Question: at what biaxial strain in the (0001) plane does the volume per atom of AlP (NiAs type) reach 16.269 Å³, within 0.020 Å³? I answered this with PET-OMat-S calculations in UPET. Only -0.5, 0, +0.5 and +1 % can be run, and nothing in between.

A first run at 0 % yields 16.168 Å³.

The last value is too low, and stretching a crystal usually gives it more volume. The next setting is therefore +0.5 %, with a result of 16.272 Å³.

That is close enough to 16.269 Å³ to be within the tolerance, so no further runs are needed.

Interpolated between the runs, 16.269 Å³ exactly corresponds to about +0.486 %.